Problem: at which thickness of a film with (110) faces does the band gap of In2PN (Pmc2_1) reach 0.68 eV, within 0.03 eV? We answer this with calculations using PBEsol in the unnamed code. Only the settings 6.6, 10, 13.3 and 16.6 Å are available for the calculations.

A first calculation at 16.6 Å yields 0.37 eV.

A first result below the target at the outermost setting leaves only one direction open. The search therefore turns to 13.3 Å and finds 0.49 eV.

The value moved toward the target without reaching it. So we go further, to 10 Å. The result is 0.69 eV.

The tolerance is met. The search took three runs.